Among 16 crystals of three elements, we look for one with a bulk modulus of 84.14 GPa, within 2.00 GPa. We calculate candidates one by one with Stillinger-Weber in LAMMPS 22 Jul 2025.

We already know the volume per atom of each candidate from previous calculations. The values are as follows.

| candidate | structure | volume per atom (Å³) |
|---|---|---|
| ZnCd2Te3 | I-4m2 | 31.99 |
| Zn3CdSe4 | P-43m | 23.90 |
| ZnCd3S4 | Pmm2 | 23.48 |
| Zn3Te2Se | Cmc2_1 | 26.47 |
| Zn5Te3S2 | R3m | 25.00 |
| ZnCd6S7 | I-4m2 | 24.02 |
| Zn2TeSe | Pmn2_1 | 25.60 |
| Cd2TeS | P3m1 | 29.13 |
| Zn4SeS3 | P3m1 | 20.60 |
| HgCdTe2 | Cm | 33.84 |
| Hg5SeS4 | I-4m2 | 25.70 |
| Cd4HgS5 | R3m | 24.89 |
| ZnCd4S5 | Cm | 23.74 |
| Cd4HgSe5 | R3m | 27.78 |
| Zn6TeS5 | Cm | 21.42 |
| CdHgS2 | P6_3mc | 24.98 |

Earlier results on crystals of three elements point to a trend: where the volume per atom is larger, the bulk modulus is mostly lower. This trend guides the choice.

Our first choice, ZnCd3S4, yields 63.30 GPa.

The value is too low. Next comes Zn4SeS3, whose volume per atom of 20.60 Å³ is smaller, and it gives 83.86 GPa.

This is the crystal we are looking for, so the search stops here.